Which of 15 crystals of space group P-4m2 has a band gap of 0.92 eV, within 0.09 eV? Calculations in the unnamed plane-wave code with r2SCAN answer this, one candidate after another. The following table lists the volume per atom of the candidates. Each value is taken from earlier calculations.

| candidate | volume per atom (Å³) |
|---|---|
| Si3Sn | 23.4 |
| Ga4SbP3 | 22.2 |
| SiC3 | 8.0 |
| HfSnO4 | 11.3 |
| GaInP2 | 22.9 |
| B2BiAs | 16.9 |
| Ga2SbP | 24.3 |
| B2BiSb | 19.3 |
| CdGeAs2 | 25.4 |
| CdHgS2 | 25.7 |
| Al2SbP | 24.7 |
| CdSiN2 | 11.8 |
| B2SbAs | 15.8 |
| ZrSnO4 | 11.4 |
| GaAlAs2 | 22.8 |

Within crystals of space group P-4m2, crystals with a larger volume per atom mostly show a smaller band gap. This comes from earlier results. It guides which candidate we try.

We start with SiC3. The calculation gives 1.67 eV. This result is too high. A crystal with a larger volume per atom is tried next. That is B2SbAs, with a volume per atom of 15.8 Å³. It gives 0.95 eV. This value is close enough to 0.92 eV. The search is complete after two runs.